### Looking among crystals that contain selenium for a set effective electron mass

One at a time, 10 crystals that contain selenium are calculated with PBEsol in GPAW 26.7.0 until one has an effective electron mass of 0.53 mₑ, within 0.02 mₑ.

Earlier calculations give the minimum direct gap of each candidate, as listed below.

| candidate | minimum direct gap (eV) |
|---|---|
| RbBSe3 (P2_1/c) | 1.6 |
| Ba3GeSe4 (P4/mmm) | 1.2 |
| AlAg2BSe4 (I-4) | 1.3 |
| Li2Ga2Te3Se (Fmm2) | 0.3 |
| MgZn8CdSe10 (P3m1) | 1.0 |
| NaScSe2 (R-3m) | 1.9 |
| MgPbSeS (R3m) | 1.0 |
| BaMgSe2 (R-3m) | 1.9 |
| SiGeSeS3 (P1) | 2.1 |
| Ge2Se3S (C2) | 1.6 |

For crystals that contain selenium, earlier results link a larger minimum direct gap with a larger effective electron mass in most cases. That trend steers the choice of candidate.

MgZn8CdSe10 is calculated first and gives 0.10 mₑ. That is too low, so next comes a crystal with a larger minimum direct gap: NaScSe2, at 1.9 eV. It gives 0.62 mₑ. Too high. The next candidate should have a smaller minimum direct gap, so Ge2Se3S (1.6 eV) is tried. It gives 0.52 mₑ. That result meets the target of 0.53 mₑ, and the search stops after three runs.